The aim is to find, among 10 films with (100) faces, one with an ionisation energy of 5.521 eV, within 0.100 eV. Candidates are calculated one by one with r2SCAN in VASP.

The table lists the band gap of every candidate, taken from earlier calculations.

| candidate | crystal structure | film | band gap (eV) |
|---|---|---|---|
| CO2(100) | P4_12_12 | 6.0 Å | 5.3 |
| Cd5Se4S(100) | Imm2 | 8.7 Å | 1.8 |
| Al2InP3(100) | Imm2 | 7.9 Å | 1.8 |
| Cs2S3(100) | Cmc2_1 | 15.1 Å | 1.8 |
| HfO2(100) | P4_2/nmc | 7.1 Å | 4.3 |
| Li2MgZrO4(100) | I-4m2 | 4.2 Å | 4.4 |
| SnSiO4(100) | P-42_1m | 6.8 Å | 2.8 |
| AlGa2N3(100) | Imm2 | 4.7 Å | 1.7 |
| HfSi4C5(100) | I-4 | 7.1 Å | 0.2 |
| InCd2CuS4(100) | I-42m | 8.5 Å | 1.1 |

The choice follows a trend seen in earlier results for films with (100) faces: where the band gap is larger, the ionisation energy is mostly higher. The first candidate is Al2InP3(100), with a calculated ionisation energy of 5.875 eV. Too high. The next choice is InCd2CuS4(100), whose band gap is smaller at 1.1 eV. It yields 5.064 eV. The straight line through the last two results reaches the target at a band gap of about 1.5 eV, and AlGa2N3(100) (1.7 eV) is closest among those left. It gives 5.561 eV. With 5.561 eV, AlGa2N3(100) meets the target after three runs.